Finding a target effective electron mass among crystals that contain scandium

This search goes through 16 crystals that contain scandium to find one with an effective electron mass of 0.94 mₑ within 0.07 mₑ. Candidates are calculated one by one using PBE in CP2K.

Here are the band gaps of the candidates, all from earlier calculations.

| candidate | band gap (eV) |
|---|---|
| LaScAlBiO6 (R3) | 2.683 |
| ScTaPb2O6 (Pmm2) | 2.546 |
| Sc5Ga2InN8 (P1) | 1.440 |
| ScGa2BN4 (Pm) | 2.222 |
| Sc4GaN5 (R-3m) | 0.395 |
| Sc3BiSe2O4 (Amm2) | 0.832 |
| YSc2Al3O9 (Cmmm) | 1.595 |
| La3Sc2InN6 (P3m1) | 0.539 |
| LaScNb2O8 (I-4) | 3.401 |
| Sc2HfPbO6 (P4/mmm) | 0.821 |
| Y2ScBiO6 (R3) | 3.127 |
| LuSc3Al2Ga2O12 (R3) | 4.274 |
| YScAlN3 (Cc) | 2.316 |
| MgSc2SnO6 (P-6m2) | 1.054 |
| YScN2 (P3m1) | 1.466 |
| LuScO3 (C2/m) | 3.702 |

Within crystals that contain scandium, earlier results link the two properties. Crystals with a larger band gap mostly have a larger effective electron mass, and we pick the next candidate with this in mind.

1. The search begins with MgSc2SnO6. Its effective electron mass is 0.55 mₑ.
2. To bring the result up, we choose YSc2Al3O9, whose band gap of 1.595 eV is larger. Its result is 0.73 mₑ.
3. A straight line through the last two results puts the target at a band gap of about 2.226 eV. Among the remaining candidates, ScGa2BN4 comes nearest (2.222 eV), and it gives 0.33 mₑ.
4. The result for ScGa2BN4 breaks the rule of thumb, a reminder that the band gap is not the only factor. The search continues. We are below the target. The next crystal, Y2ScBiO6, has a larger band gap (3.127 eV) and gives 3.00 mₑ.
5. Drawing a straight line through the last two points, we expect the target near a band gap of 2.429 eV. We pick YScAlN3 (2.316 eV), the nearest remaining, and get 0.90 mₑ.

This is the crystal we were looking for, so the search stops here.